We searched for the pressure that brings the volume per atom of SrAl2Si2 (P-3m1) to 21.183 Å³ within 0.050 Å³, calculating each setting with AM05 in SIESTA 5.4.2. Calculations are available only at 0, 1, 2 and 3 GPa, so the answer is limited to these settings.

We started at 0 GPa, which gives 22.129 Å³. So far the result is too high. Because pressure lowers the volume per atom, the search continued with 1 GPa and obtained 21.786 Å³.

From a straight line through the two latest points, the target should lie at about 2.8 GPa. The closest setting, 3 GPa, gives 21.162 Å³. With this the target of 21.183 Å³ is met within the tolerance, and the search is complete.